Of 14 crystals of three elements, one with a Debye temperature of 183.7 K, within 20.0 K, is sought. Each candidate is calculated in turn with PET-OMAD-S in UPET 0.3.1. Earlier calculations give the following values of mean nearest-neighbour distance for the candidates.

```
candidate          mean nearest-neighbour distance (Å)
W2SiC (P-6m2)                                    2.286
CaIrSi3 (I4mm)                                   2.493
Na2AuSn (F-43m)                                  3.001
ScGaN2 (Cm)                                      1.985
MgSnO3 (R-3)                                     2.044
NbAlRu2 (Heusler)                                2.651
TiTa2B6 (R-3m)                                   1.968
Ca4SeS3 (Pm-3m)                                  2.846
ScHf2N3 (Immm)                                   2.235
Hg3PbSe4 (P-43m)                                 2.700
SrCa4S5 (R-3m)                                   2.840
Li4IBr3 (Pm-3m)                                  2.779
TaNb3N4 (Pmm2)                                   2.188
NbAlCu2 (Heusler)                                2.616
```

The choice is guided by earlier results for crystals of three elements, in which those with a larger mean nearest-neighbour distance mostly have a lower Debye temperature. First, Ca4SeS3. Result: 413.7 K. Above the target, so the choice moves to a larger mean nearest-neighbour distance. Na2AuSn (3.001 Å) gives 182.6 K. The target is 183.7 K, and this crystal meets it. Total: two runs.